Biaxial strain in the (001) plane needed to reach a target density in TiGeO4 (I-4m2)

The task is to find the biaxial strain in the (001) plane at which TiGeO4 (I-4m2) has a density of 4.640 g/cm³, to within 0.009 g/cm³. The calculations use PET-OMAD-S+D3(BJ) in UPET. Keep in mind that runs exist only for -2.4, -1.2, 0, +1.2 and +2.4 %, so the answer must be one of these settings.

At -1.2 %, the starting point, the result is 4.730 g/cm³. The value so far is too high. Since stretching a crystal usually lowers its density, the next setting to try is +1.2 %, which gives 4.641 g/cm³. With 4.641 g/cm³ at +1.2 %, the target is met, and we stop after two runs.